For Hf2Ta3C5 (C2/m), we look for the strain along [010] under uniaxial stress at which the density comes to 13.95 g/cm³, allowing a deviation of 0.02 g/cm³. Each run uses PET-MAD-S 1.6 in UPET. Calculations are available only at the following settings: -3, -2, -1 and 0 %.

At 0 %, the first result is 13.77 g/cm³.
Recall that stretching a crystal usually lowers its density. The value so far being too low, the next run takes -2 %, and the result is 13.99 g/cm³.
With the target between the values for -2 % and 0 %, we choose -1 % in between and find 13.88 g/cm³.
No setting meets the target of 13.95 g/cm³. Its value falls between the results for -2 % and -1 %, which are neighbours, but both miss it. Of the two, -2 % comes closest at 13.99 g/cm³, and linear interpolation places the target at about -1.6 %.